This memo tracks a search through 10 crystals of two elements for a mean nearest-neighbour distance of 2.906 Å, within 0.040 Å. Each candidate is run separately with HSE06 in the unnamed plane-wave code.

For reference, the known values of mean atomic mass are:

| candidate | structure | mean atomic mass (u) |
|---|---|---|
| NbAu3 | P4/mmm | 170.95 |
| In2Pd | antifluorite | 112.02 |
| TeO3 | R-3c | 43.90 |
| NiO | P4_2/mmc | 37.35 |
| SiGe | wurtzite | 50.36 |
| Rb2O | antifluorite | 62.31 |
| AgPd3 | I4/mmm | 106.78 |
| VSe | WC type | 64.96 |
| PtRu2 | Immm | 132.41 |
| BaC2 | C2/m | 53.78 |

Among crystals of two elements, those with a higher mean atomic mass mostly have a larger mean nearest-neighbour distance as well, judging by earlier results. That shapes which candidate we try. The first candidate is VSe, and its mean nearest-neighbour distance comes out at 2.478 Å. Since the value is too low, we try AgPd3, which has a higher mean atomic mass of 106.78 u. Result: 2.757 Å. From the last two runs, a linear estimate suggests a mean atomic mass near 129.11 u. PtRu2 is closest among the rest at 132.41 u, and it comes out at 2.615 Å. The result for PtRu2 moved away from the target, against the rule of thumb, so mean atomic mass is clearly not the whole story. We carry on. We fell short, so the next pick has a higher mean atomic mass. That is NbAu3, with 170.95 u, giving 2.888 Å. This crystal fits the requirement, which wraps up the search after four runs.